Using CHGNet 0.3.0 in the chgnet package, runs at several settings of biaxial strain in the (010) plane are made until the volume per atom of GaAlN2 (Cm) lies within 0.02 Å³ of 11.05 Å³. Runs can be done only at -2, -1, 0, +1 and +2 %.

The first run, at 0 %, gives 11.15 Å³. Here the value is too high. It is known that stretching a crystal usually gives it more volume, so -1 % is chosen next. The run gives 11.05 Å³. That result is close enough to the target of 11.05 Å³, and the search stops after two runs.